PBE calculations in CP2K 2026.2 are used to find at which biaxial strain in the (001) plane the band gap of TaNbO5 (Pmc2_1) equals 2.798 eV, within 0.005 eV. Before these calculations, all structures were relaxed with r2SCAN. The accessible settings are limited to -2.25, -1.5, -0.75 and 0 %, and no intermediate values can be run.

Starting at 0 %, the result is 2.737 eV.

With the first run at the end of the available range and its result too low, all remaining candidates lie on one side. −0.75 % is tried next and gives 2.762 eV.

Using a straight line through the last two runs, the estimate is about −1.83 %. The nearest setting, −1.5 %, yields 2.798 eV.

This is within the tolerance of the target, and the search ends.